To find the pressure at which the lattice parameter a of ZrTiSi2 (Pmmm) is 3.7509 Å, within 0.0020 Å, I ran a series of calculations with PBEsol in GPAW. Bear in mind that the calculations can be set up at 0, 2, 4, 6 and 8 GPa and at no other settings.

I started at 6 GPa and got 3.7293 Å. The value so far was too low, and since pressure usually shortens the lattice parameters, the next setting had to lie on the side that corrects this. I chose 2 GPa, which gave 3.7500 Å. Since this lies within the tolerance, the search was complete after two runs.